Task: find which of 15 crystals that contain gallium has a band gap of 3.08 eV within 0.10 eV, calculating the band gap with r2SCAN in VASP 6.6.1 for one candidate at a time. The crystal structures were relaxed beforehand with PBEsol. Candidates with their known mean atomic mass:

| candidate | mean atomic mass (u) |
|---|---|
| AlGaIn2Se6 (Cm) | 80.0 |
| GaRu3 (Fm-3m) | 93.2 |
| AlGaMo6 (Pm-3) | 84.1 |
| Ga3Sb2P (I-4m2) | 80.6 |
| Ga2Cd4AgIr (R3m) | 111.1 |
| Ga2In4As5P (P3m1) | 83.7 |
| ScGa2InN4 (R3m) | 44.4 |
| Al2Ga3Bi3O12 (R3) | 54.1 |
| Al4GaIn3O12 (R3) | 35.7 |
| Ga4InAsP4 (R3m) | 59.3 |
| AlGaCu2O4 (Pc) | 36.0 |
| Ga2AsN (Cm) | 57.1 |
| ScAlGa2N4 (P-42m) | 33.4 |
| Al2Ga2In3As7 (R3m) | 75.9 |
| AlGaNi6 (P4/mmm) | 56.1 |

In earlier results for crystals that contain gallium, mean atomic masses and band gaps mostly move in opposite directions, a higher mean atomic mass going with a smaller band gap. This guides the choice.

Ga2Cd4AgIr comes first and yields 0.00 eV. Too low. Next is ScGa2InN4, whose mean atomic mass is lower (44.4 u). Result: 1.73 eV. Below the target, so a lower mean atomic mass is needed: ScAlGa2N4, at 33.4 u, gives 3.03 eV. The result meets 3.08 eV within the tolerance, and this crystal is the one looked for.